We look for the pressure at which the lattice parameter c of CaZrIr6Si4 (P6/mmm) reaches 7.31 Å within 0.01 Å, and answer this with PET-OMAD-S calculations in UPET. The available settings are 0, 3, 6 and 9 GPa, and no others.

The first run, at 3 GPa, gives 7.33 Å. The value so far is too high. Since pressure usually shortens the lattice parameters, the next run moves to 6 GPa, which gives 7.31 Å. The result meets the target within the tolerance, and the search stops after two runs.